The share of Te replaced by Se at which the volume per atom of Te (Pm-3m) reaches 23.678 Å³ within 0.500 Å³ is sought. It is determined by PBEsol calculations with GPAW 26.7.0. Only 0, 37.5, 50, 75 and 100 % are supported as settings for new runs.

At 0 %, a value of 30.985 Å³ is obtained. A result above the target was obtained at the very first setting, which lay at one end of the range. Only one direction was therefore left open, and 50 % was run next, giving 26.238 Å³.

From a straight line through the last two results, the target is expected at about 77 %. The run at 75 %, the nearest possible, gives 23.790 Å³. With this, 23.678 Å³ is matched within the tolerance after three runs, and the search is closed.